The question considered here is which of 14 crystals of space group P-1 has a band gap of 5.0 eV, within 0.2 eV. The band gap is calculated for one candidate at a time with HSE06@PBE in GPAW 26.7.0. The crystal structures had previously been relaxed with PBE, and these calculations were made on the relaxed structures.

As a guide, the table below gives the mean atomic mass, which is known for every candidate:

```
candidate     mean atomic mass (u)
Al2SiO5                      20.26
CsRbLu2Se4                  110.53
ZrSiGe2O8                    32.71
LiZnP2HO7                    20.61
Ca8SbAsP2I4                  67.93
CaAl2Ga2O7                   28.79
Rb4SnO4                      58.29
Hg2B2O5                      55.87
AlPbH2O2F3                   36.13
Na4TaSb3O12                  41.51
Li2BiPF12                    30.11
ZnAl3GaCdO8                  32.60
RbCdGeAs2                    84.07
MgZnH4Se2O10                 22.87
```

Among crystals of space group P-1, a higher mean atomic mass has generally gone together with a smaller band gap in earlier results, and the search makes use of this.

The first candidate is RbCdGeAs2, for which the band gap comes out as 1.2 eV.

The value lies below the target. The search therefore turns to MgZnH4Se2O10, whose mean atomic mass of 22.87 u is lower, and obtains 5.0 eV.

The search thus ends with this crystal, whose value matches the target of 5.0 eV within the tolerance.